A search by Fermi velocity among crystals of the Cu3Au type

Question: which of 8 crystals of the Cu3Au type has a Fermi velocity of 1.684 ×10⁵ m/s, within 0.060 ×10⁵ m/s? The Fermi velocity is calculated with WC in SIESTA 5.4.2, one candidate at a time. The geometries come from an earlier relaxation with PBEsol.

The mean atomic mass is known for all of them. It is listed below.

| candidate | mean atomic mass (u) |
|---|---|
| GaNi3 | 61.5 |
| AlNi3 | 50.8 |
| Fe3Pt | 90.7 |
| Ni3Pt | 92.8 |
| TaCo3 | 89.4 |
| Ni3Si | 51.0 |
| CuAu3 | 163.6 |
| Mn3Ge | 59.4 |

Among crystals of the Cu3Au type, earlier results link the two properties. When the mean atomic mass is higher, the Fermi velocity is mostly higher. The choice follows this.

The search begins with Ni3Pt, whose Fermi velocity is 2.613 ×10⁵ m/s. The last result is too high. So a crystal with a lower mean atomic mass is next: TaCo3, with 89.4 u. It gives 2.617 ×10⁵ m/s. With TaCo3 the result got worse, not better. So the mean atomic mass is not the whole story. The search continues. Since the result is too high, the next candidate has a lower mean atomic mass. This is GaNi3, with 61.5 u. Its result: 2.274 ×10⁵ m/s. The result is above the target. So the next pick is Ni3Si, with a lower mean atomic mass of 51.0 u. It gives 1.680 ×10⁵ m/s. The result is within the tolerance. The search ends with this crystal.